**Locating the shear strain between [100] and [010] at which Mg6GaCu (Amm2) attains a given mean nearest-neighbour distance**

Using VASP 6.6.1 with PBEsol, we determine the shear strain between [100] and [010] at which the mean nearest-neighbour distance of Mg6GaCu (Amm2) comes to 2.932 Å, allowing a tolerance of 0.001 Å. Runs are limited to 0, +0.75, +1.5 and +2.25 %, and no intermediate settings are available.

We begin at +1.5 %, which gives 2.935 Å. Because this is above the target and one run cannot show the trend, a second run at 0 % is needed. It yields 2.940 Å. From the last two runs, a linear estimate puts the target at roughly +2.40 %. The run at +2.25 %, the nearest available setting, gives 2.932 Å. This agrees with the target of 2.932 Å within the tolerance, and the search ends after three runs.

The runs described above are listed in the table below in the order in which they were carried out.

```
strain (%),mean nearest-neighbour distance (Å)
1.5,2.935
0,2.940
2.25,2.932
```